This search looks for the biaxial strain in the (0001) plane that gives GaInSe2 (P-3m1) a maximum zone-centre phonon frequency without LO shift of 265.98 cm⁻¹, within 1.00 cm⁻¹. Each run is a calculation with PBE+D3(BJ) in GPAW. Runs were possible at a fixed set of values, namely -2.4, -1.2, 0, +1.2 and +2.4 %.

A first run at 0 % returns 269.24 cm⁻¹. The result lies above the target. A second run, at +2.4 %, is needed to find the direction. It yields 257.74 cm⁻¹. The last two runs define a straight line. It hits the target at roughly +0.7 %. At +1.2 %, the nearest setting, the value is 263.90 cm⁻¹. The search ends without a match. Settings 0 % and +1.2 % are neighbours, and the target of 265.98 cm⁻¹ lies between their results. Neither result is within the tolerance, though. The closer of the two is +1.2 %, at 263.90 cm⁻¹. A straight line between them would reach the target at about +0.7 %.